# Setting the maximum zone-centre vibration frequency of CdSe (wurtzite) by share of Se replaced by S

The target is a maximum zone-centre vibration frequency of 299 cm⁻¹ for CdSe (wurtzite), within 4 cm⁻¹. I varied the share of Se replaced by S and calculated each setting with PBEsol in VASP 6.6.1. At the moment the only settings I can compute are 0, 25, 50, 75 and 100 %.

Starting at 0 %, I got 185 cm⁻¹. My first run sat at the very end of the available settings. Its value came out too low. So the search can only move in one direction. I ran 25 % next. The result is 260 cm⁻¹. That step went the right way but not far enough. So I went further, to 50 %. It gives 275 cm⁻¹. The linear estimate from the last two runs is about 90 %. I used 100 %, the closest setting, and got 297 cm⁻¹. This one is within the tolerance. The search is finished.

The table below lists every run in the order it was done.

| share replaced (%) | max. vibration at Γ (cm⁻¹) |
|---|---|
| 0 | 185 |
| 25 | 260 |
| 50 | 275 |
| 100 | 297 |